Suppose we need a crystal with a density of states at the Fermi level of 0.307 states/eV per atom, within 0.010 states/eV per atom, from a set of 8 crystals that contain aluminium. Calculations with r2SCAN in the unnamed code are done for one candidate after another.

Earlier calculations provide the mean nearest-neighbour distance of each candidate, and we list these values here.

```
candidate  structure  mean nearest-neighbour distance (Å)
NbAlMo2      Heusler                                 2.74
AlP        NiAs type                                 2.52
Al2BiP          R-3m                                 2.66
Al2AsP          R-3m                                 2.56
AlInSn4C2      P-6m2                                 2.58
Al2CuAg         P2/m                                 2.68
ZnAlCuAs2       Pmmm                                 2.53
NbAlW          P-6m2                                 2.68
```

For crystals that contain aluminium, a larger mean nearest-neighbour distance mostly goes with a higher density of states at the Fermi level, as earlier results show. We use this to choose among the candidates.

The search opens with NbAlMo2, whose density of states at the Fermi level is 0.816 states/eV per atom.

The value lies above the target, so the next candidate should have a smaller mean nearest-neighbour distance. We choose AlP (NiAs type) (2.52 Å) and obtain 0.119 states/eV per atom.

The last two results, taken along a straight line, point to a mean nearest-neighbour distance of about 2.58 Å. Among those left, AlInSn4C2 with 2.58 Å is nearest, and it gives 0.338 states/eV per atom.

Following a straight line through the previous two results leads to a mean nearest-neighbour distance of about 2.57 Å, so the next candidate is Al2AsP, at 2.56 Å. It gives 0.288 states/eV per atom.

Here the search comes to an end without success. According to the guiding rule and the values computed so far, the wanted crystal should have a mean nearest-neighbour distance from 2.56 Å to 2.58 Å, but no untried candidate lies in that range. The nearest result was that of Al2AsP, 0.288 states/eV per atom.